Which of the crystals of three elements has the wanted minimum optical phonon frequency

Question: which of 9 crystals of three elements has a minimum optical phonon frequency of 112.60 cm⁻¹, within 5.00 cm⁻¹? We calculate the minimum optical phonon frequency one candidate at a time, using PET-OMAD-S+D3(BJ) in UPET. The mean atomic mass is already known for every candidate. It is listed below.

| candidate | structure | mean atomic mass (u) |
|---|---|---|
| ZnSiN2 | P3m1 | 30 |
| Zn3TeSe2 | P6_3mc | 80 |
| MoTeSe | Pmma | 101 |
| WMoSe4 | P-6m2 | 99 |
| Hf5GeN8 | Pm | 77 |
| Zn6Se5S | Cm | 68 |
| BaNa2S2 | P-3m1 | 49 |
| Al2SbAs | P3m1 | 63 |
| YAlO3 | P3m1 | 33 |

In earlier results for crystals of three elements, candidates whose mean atomic mass is higher mostly have a minimum optical phonon frequency that is lower. We rely on this when choosing.

The first candidate is Zn6Se5S. Its minimum optical phonon frequency comes out as 45.58 cm⁻¹. The value falls short. YAlO3 has a lower mean atomic mass, namely 33 u. We calculate it and get 146.45 cm⁻¹. A straight line through the last two points hits the target near a mean atomic mass of 45 u. The best remaining match is BaNa2S2, at 49 u. Its result is 111.14 cm⁻¹. The result is close enough to the target. So this crystal is the one we wanted.